## Targeting a specified band gap in La3Ti2N3O4 (I-4m2) through control of biaxial strain in the (001) plane

The aim is to find the biaxial strain in the (001) plane at which the band gap of La3Ti2N3O4 (I-4m2) reaches 1.121 eV, within 0.008 eV. This is determined by a series of PBEsol calculations in Quantum ESPRESSO 7.5. Calculations are available only at the following settings: -4.5, -3, -1.5 and 0 %.

At 0 %, the initial calculation yields 0.941 eV.

The first run used the extreme setting, and the value it gave is too low. Only settings on one side of the range remain, so -1.5 % is tried next. It gives 1.015 eV.

Drawing a straight line through the two most recent points, one expects the target at roughly -3.6 %. The run at -3 %, the nearest available setting, gives 1.119 eV.

This is within the tolerance around the target, and no further runs are needed. The search required three runs in total.